# Setting the density of states near the Fermi level of HfWN2 (P-6m2) by adjusting the thickness of a film with (11-20) faces

Question: at which thickness of a film with (11-20) faces does the density of states near the Fermi level of HfWN2 (P-6m2) reach 0.694 states/eV per atom, within 0.020 states/eV per atom? Calculations with PBE in GPAW 26.7.0 answer it. We can run at 4.4, 5.9, 7.4 and 8.8 Å only.

Starting at 8.8 Å gives 0.472 states/eV per atom. The opening run took the outermost setting and fell short of the target. This leaves a single direction open. Moving to 5.9 Å gives 0.692 states/eV per atom. This meets the target of 0.694 states/eV per atom within tolerance, and no further runs are needed.